At which biaxial strain in the (010) plane does the density of AlAg (Pmmn) reach 6.754 g/cm³, within 0.010 g/cm³? Calculations with PET-MAD-S 1.6 in UPET 0.3.1 answer this. Only a discrete set of settings can be examined here, namely -1.2, 0, +1.2 and +2.4 %.

Starting at 0 %, we find 6.825 g/cm³.

It helps here to recall that stretching a crystal usually lowers its density. The value obtained so far is too high, so the next run uses +1.2 %, on the side this indicates, and yields 6.750 g/cm³. With this result inside the tolerance, the search is complete. It took two runs.